For SrAl2Si2 (P-3m1), we vary the biaxial strain in the (0001) plane and calculate the density with PET-MAD-S 1.6 in UPET until it meets 2.892 g/cm³, within 0.010 g/cm³. The available runs cover -3, -1.5, 0, +1.5 and +3 % and no other settings.

The search begins at −3 %, with a result of 2.999 g/cm³.

Because stretching a crystal usually lowers its density, a result that is too high points to 0 % as the next setting. That run gives 2.889 g/cm³.

The result matches the target of 2.892 g/cm³ within the tolerance, and the search stops after two runs.